It is to be determined which of 10 crystals of space group P-6m2 that contain carbon reaches an electron mean free path at 300 K of 4.5 nm, with a tolerance of 0.5 nm. The calculations are run one candidate at a time in the unnamed code, with PBEsol.

Values of Fermi velocity, known for each candidate from previous calculations, are summarised in the following table.

| candidate | mean Fermi velocity (×10⁵ m/s) |
|---|---|
| W2SiC | 4.887 |
| Ti2CN | 4.504 |
| ZrVC2 | 4.116 |
| AlWC2 | 7.939 |
| Mo2GeC | 4.417 |
| V2CN | 4.194 |
| TaMoC2 | 3.729 |
| AlMoC2 | 7.706 |
| HfAlC2 | 4.134 |
| Nb2SiC | 3.145 |

Previous calculations on crystals of space group P-6m2 that contain carbon mostly show a longer electron mean free path at 300 K for those with a higher Fermi velocity. The search was guided accordingly.

For W2SiC, the first candidate, an electron mean free path at 300 K of 8.8 nm is calculated. The value lies above the target, and a candidate with a lower Fermi velocity is taken: Nb2SiC (3.145 ×10⁵ m/s), which gives 4.3 nm. 4.3 nm is calculated for Nb2SiC, so the target is met.